The question is at which thickness of a film with (110) faces the ionisation energy of AgGaS2 (I-42d) reaches 6.288 eV, within 0.020 eV. I answered it with PBE calculations in the unnamed code. Calculations can only be done at 4.1, 6.1, 8.2 and 10.2 Å.

The first run, at 10.2 Å, gives 5.954 eV.
The opening run was at the limit of the settings and gave too low a value. All other settings are therefore on the same side, and 8.2 Å came next. It returned 5.957 eV.
That moved toward the target without reaching it, so the next run is at 6.1 Å. It gives 5.999 eV.
The last step helped but did not go far enough. At 4.1 Å, further in the same direction, the result is 6.293 eV.
That is within the tolerance, so the search stops here.